Screening gold-doped crystals for change in volume per atom

Calculations with PET-OMat-S in UPET, carried out for one candidate at a time, are used to find which of 14 gold-doped crystals has a change in volume per atom of 1.27 % within 0.10 %. The distance to the site's neighbours of every candidate is known from earlier calculations and is given in the following table.

```
candidate   crystal structure                                                               defect  mean distance to neighbours (Å)
CoNiCu2                  P4mm  Au-doped, −3.6% biaxial strain in the (001) plane, cell of 36 atoms                            2.566
Ti2MnFe                P4/mmm  Au-doped, +1.5% biaxial strain in the (001) plane, cell of 32 atoms                            2.705
Al4CuRh                  I422                                           Au-doped, cell of 24 atoms                            2.663
In7Pd3                  Im-3m                                           Au-doped, cell of 40 atoms                            2.906
TaCo4Mo                 F-43m                                           Au-doped, cell of 24 atoms                            2.476
MgTiGeO5                 Amm2                                           Au-doped, cell of 48 atoms                            2.320
PdSi                     Pnma                                           Au-doped, cell of 32 atoms                            2.735
MoN                  P6_3/mmc                                           Au-doped, cell of 32 atoms                            2.361
Co2NiRuSi8             P4/mmm                                           Au-doped, cell of 24 atoms                            2.546
MnNiHO3                Cmc2_1                                           Au-doped, cell of 24 atoms                            2.186
HfSiO4               I4_1/amd                                           Au-doped, cell of 48 atoms                            2.326
AlAg                     R-3m                                           Au-doped, cell of 32 atoms                            2.877
FeAl2O4                spinel                                           Au-doped, cell of 28 atoms                            2.159
Pt2Ge                   P-62m                                           Au-doped, cell of 27 atoms                            2.905
```

Earlier calculations on gold-doped crystals indicate that distance to the site's neighbours and change in volume per atom mostly move in opposite directions: a larger distance to the site's neighbours usually accompanies a smaller change in volume per atom. The candidates are chosen accordingly.

Calculated first, Au-doped Co2NiRuSi8 has a change in volume per atom of 3.27 %. A result above the target calls for a crystal with a larger distance to the site's neighbours. The next candidate, Au-doped Pt2Ge (2.905 Å), gives 0.35 %. By a linear estimate, the target corresponds to a distance to the site's neighbours of about 2.792 Å. Au-doped PdSi, whose distance to the site's neighbours of 2.735 Å is nearest among the remaining candidates, yields 1.02 %. The last two results, taken on a straight line, point to a distance to the site's neighbours of about 2.672 Å. The closest remaining crystal, Au-doped Al4CuRh with 2.663 Å, gives 1.32 %. This crystal thus meets the target of 1.27 % within the tolerance and ends the search after four runs.